For ZnBe3O4 (Amm2), the strain along [100] under uniaxial stress giving a band gap of 5.41 eV within 0.01 eV is located by calculations with HSE06@PBE in GPAW 26.7.0. The calculations used structures previously relaxed with PBE. Calculations are available only at the following settings: -2.25, -1.5, -0.75 and 0 %.

Run 1 is made at 0 % and gives 5.46 eV.

The first run used the extreme setting at one end of the available range, and its value was already too high. Only settings on one side of it could therefore bring the value down, and the next run used -1.5 %, which gave 5.40 eV. This is within the tolerance, and the search was stopped after two runs.